The band gap of Ge4Se3S (Pm) should reach 0.55 eV, within 0.02 eV. The biaxial strain in the (001) plane needed for this is found from rev-vdW-DF2 calculations in VASP. Calculations are available only at the following settings: -1, 0, +1 and +2 %.

The search begins at 0 %, with a result of 0.76 eV. Since the value is too high and its trend unknown, a second run is made at +2 %. It yields 0.99 eV.

The last two runs, joined by a straight line, meet the target at about -1.8 %. The run at -1 %, the nearest available, gives 0.56 eV. The value falls inside the tolerance around the target, 0.55 eV, and the search ends.